Density of KLiTe (P4/nmm) as a function of biaxial strain in the (001) plane

PBEsol calculations in SIESTA locate the biaxial strain in the (001) plane that gives KLiTe (P4/nmm) a density of 3.23 g/cm³, within 0.01 g/cm³. The available runs cover -2, -1, 0, +1 and +2 % and no settings in between.

Starting at 0 %, the result is 3.30 g/cm³.

The current result is too high, and stretching a crystal usually lowers its density. The search therefore tries +2 % next and obtains 3.23 g/cm³.

The result lies within the tolerance, which ends the search after two runs.